At what pressure does the lattice parameter a of HfNiSn (half-Heusler) reach 5.9522 Å, within 0.0090 Å? To be settled by r2SCAN calculations in VASP 6.6.1. We are restricted to 0, 4, 8 and 12 GPa. Any other setting cannot be run.

Began at 0 GPa and got 6.0706 Å. As the value is too high and pressure usually shortens the lattice parameters, the search moves to 8 GPa. This gives 5.9679 Å. Moving on in the same direction to 12 GPa, since the last step fell short, gives 5.9241 Å. No setting meets the tolerance. 8 GPa and 12 GPa are neighbours and the target of 5.9522 Å lies between their results, but neither is close enough. Closest is 8 GPa, at 5.9679 Å. A straight line between the two reaches the target at about 9.4 GPa.